## Setting the strain normal to the plane of LiNiO2 (R-3m) by biaxial strain in the (0001) plane

For LiNiO2 (R-3m), I searched for the biaxial strain in the (0001) plane that gives a strain normal to the plane of 0.49 %, within 0.10 %. The runs used PBE in VASP. The settings available to me are -1.5, -0.75, +0.75 and +1.5 %, and nothing in between.

Starting at +0.75 %, I got -0.48 %.

The current value is too low. The relevant fact here is that a crystal that is stretched in a plane usually gets thinner across it. Following it, the next setting is -1.5 %. That run gives 0.98 %.

The linear estimate from the last two runs is about -0.74 %. I used -0.75 %, the closest setting, and got 0.49 %.

This is close enough to 0.49 %. The search ends after three runs.